### A crystal with a wanted minimum direct gap among crystals that contain aluminium

Suppose a minimum direct gap of 0.92 eV is required, within 0.10 eV. Which of 10 crystals that contain aluminium provides it? We calculate candidates one at a time, using the unnamed code with r2SCAN. For each candidate, the volume per atom from earlier calculations is listed here.

| candidate | volume per atom (Å³) |
|---|---|
| SrAlGaS4 (P4/nbm) | 23.8 |
| Al2GaInP4 (Pmm2) | 21.6 |
| AlGaIn2AsP3 (Pmm2) | 23.5 |
| Al3GaSb4 (R3m) | 29.3 |
| AlGaIn2Se6 (Cm) | 24.6 |
| Al4SbAs2P (P3m1) | 23.8 |
| AlIn2B3N6 (P31m) | 9.7 |
| Al5InAs6 (Pmm2) | 23.7 |
| BeAl2SiP4 (I-42m) | 18.6 |
| LuAl2BiO6 (P4/mmm) | 10.2 |

Here we rely on earlier results for crystals that contain aluminium, in which a larger volume per atom mostly goes together with a smaller minimum direct gap.

We begin with AlIn2B3N6 and obtain 2.44 eV. To bring the value down, BeAl2SiP4 is calculated (volume per atom 18.6 Å³, larger): 1.63 eV. From a linear estimate, the target corresponds to a volume per atom near 26.4 Å³. The closest remaining crystal is AlGaIn2Se6, at 24.6 Å³, and its result is 1.25 eV. Too high, then. Next is Al3GaSb4, whose volume per atom of 29.3 Å³ is larger, and it yields 0.95 eV. Here we have found the crystal in question, and no further run is needed.